Among 15 films that contain vanadium, we look for one with an ionisation energy of 7.008 eV, within 0.100 eV. We calculate candidates one by one with PBEsol in VASP 6.6.1. The table lists the band gap of every candidate, taken from earlier calculations.

```
candidate      crystal structure                     film  band gap (eV)
NaLiV2O6(001)               C2/c                    5.4 Å          3.163
VGaS4(110)                  Cmcm                   11.3 Å          0.722
V2SeO4(010)                    –  12 Å, Se at the surface          0.781
ScVO4(101)                I4_1/a                    4.4 Å          3.210
CaV2O6(110)                 C2/m                    6.8 Å          2.860
LaVN2F2(110)                Imma                    8.0 Å          1.502
Ca2VN3(001)                 C2/c                    5.7 Å          1.559
LaVO4(110)              I4_1/amd                    5.3 Å          3.335
V2CuO6(100)                  P-1                    6.9 Å          0.430
V2CdO6(010)                 C2/m                    5.3 Å          2.107
MgV2O6(110)                 C2/m                   13.0 Å          2.206
BiVO4(110)              I4_1/amd                   10.3 Å          2.459
VBS4(100)                    I-4                    5.1 Å          0.442
Na3VO4(100)                I-42m                    5.0 Å          2.808
VSbO4(100)                 I-4m2                    3.9 Å          2.429
```

Among films that contain vanadium, a larger band gap mostly goes with a higher ionisation energy, according to earlier results. This guides our next pick.

We begin the search with VBS4(100) and obtain 5.876 eV.

We need a higher value, so we choose LaVN2F2(110), with a larger band gap of 1.502 eV. Its result is 5.485 eV.

The result for LaVN2F2(110) moves away from the target, against the rule of thumb, so the band gap does not decide everything. We need a higher value, so we choose CaV2O6(110), with a larger band gap of 2.860 eV. Its result is 7.525 eV.

The last two results, on a straight line, place the target at a band gap near 2.516 eV. BiVO4(110) lies closest with 2.459 eV and gives 7.652 eV.

Against the rule of thumb, BiVO4(110) leaves us further from the target, which shows the limits of the band gap as a guide. Since the value lies above the target, we move to a smaller band gap and take V2CdO6(010), at 2.107 eV. It yields 7.006 eV.

With this crystal the search is complete after five runs, since it is the one we are looking for.